**Selecting one of the crystals that contain phosphorus by minimum direct gap**

This section records a search among 12 crystals that contain phosphorus for one with a minimum direct gap of 3.5 eV, within 0.1 eV. Each candidate was calculated in turn with HSE12 in VASP. The structures used here were relaxed beforehand with r2SCAN. Below, each candidate is listed with its known mean atomic mass.

| candidate | structure | mean atomic mass (u) |
|---|---|---|
| B3AsP2 | P3m1 | 28.22 |
| CdSnAsP | I2_12_12_1 | 84.25 |
| MgSnAsP | I2_12_12_1 | 62.23 |
| Ag3PSe4 | Pmn2_1 | 83.81 |
| RhPSe | P2_13 | 70.95 |
| BaBe2P2 | I4/mmm | 43.46 |
| In4CdP4Se | R3m | 77.46 |
| Al2BP3 | I-4m2 | 26.28 |
| Ga2BP3 | I-4m2 | 40.53 |
| NaLi2P | Heusler | 16.96 |
| ZnSnAsP | I2_12_12_1 | 72.50 |
| In2BP3 | I-4m2 | 55.56 |

For crystals that contain phosphorus, earlier results indicate that a higher mean atomic mass mostly goes with a smaller value of minimum direct gap, and I chose the candidates with this in mind. The first candidate is Al2BP3, and its minimum direct gap comes out as 2.1 eV. The result lies below the target, so the next candidate was NaLi2P, with a lower mean atomic mass of 16.96 u. Its result is 3.5 eV. This crystal meets the target of 3.5 eV, and I ended the search here.